Using PBE in GPAW, we look for the biaxial strain in the (001) plane that brings the band gap of ZrO2 (P4_2/nmc) to 4.21 eV, within 0.02 eV. Keep in mind, though, that runs are possible at -3.6, -2.4, -1.2 and 0 % and nowhere in between.

Beginning at 0 %, the result is 4.05 eV.

An extreme setting was tried first, and its value is too low. The search therefore moves to the remaining side, starting with −1.2 %, which yields 4.18 eV.

The last step helped but fell short, so the next run is at −3.6 %, further along. It gives 4.36 eV.

So the target lies between the results at −3.6 % and −1.2 %, and the next run goes at −2.4 %, in between. It gives 4.27 eV.

Here the search ends without a setting that works. The target of 4.21 eV lies between the results for −2.4 % and −1.2 %, which are neighbours among the available settings, but neither result is within the tolerance. The closer of the two is −1.2 %, with 4.18 eV, and a straight line between the two results would reach the target at about −1.6 %.

Putting it all in one place, the table shows the runs from above in the same order as they were carried out.

| strain (%) | band gap (eV) |
|---|---|
| 0 | 4.05 |
| −1.2 | 4.18 |
| −3.6 | 4.36 |
| −2.4 | 4.27 |